## Selecting from crystals of two elements by effective electron mass

The question is which of 11 crystals of two elements has an effective electron mass of 0.05 mₑ, within 0.01 mₑ. The effective electron mass is calculated for one candidate at a time with PW91 in PySCF. All calculations used structures that had previously been relaxed with PBEsol.

The table below lists the minimum direct gap of each candidate, as obtained in earlier calculations.

```
candidate             minimum direct gap (eV)
Na2Se (antifluorite)                      2.1
TlBr (CsCl type)                          1.6
AlP (zinc blende)                         3.3
SiC (zinc blende)                         4.8
Na2O (antifluorite)                       2.0
TlCl (CsCl type)                          1.9
TlI (CsCl type)                           1.7
Na2Te (antifluorite)                      2.0
InP (zinc blende)                         0.6
Ge3C5 (P-43m)                             1.8
Na2S (antifluorite)                       2.5
```

Earlier results for crystals of two elements show that those with a larger minimum direct gap mostly have a larger effective electron mass. This guides the choice of candidates.

The search starts with SiC, for which the calculation gives 0.29 mₑ. Since the value exceeds the target, the next candidate should have a smaller minimum direct gap. The calculation for Ge3C5, whose minimum direct gap is 1.8 eV, gives 0.35 mₑ. The result for Ge3C5 moved away from the target, contrary to the rule of thumb, which shows that the minimum direct gap is not the only factor. The search continues. Because the result lies above the target, the choice falls on a crystal with a smaller minimum direct gap, namely InP (0.6 eV). The calculated value is 0.05 mₑ. This lies within the tolerance, and the crystal is accordingly the one being looked for.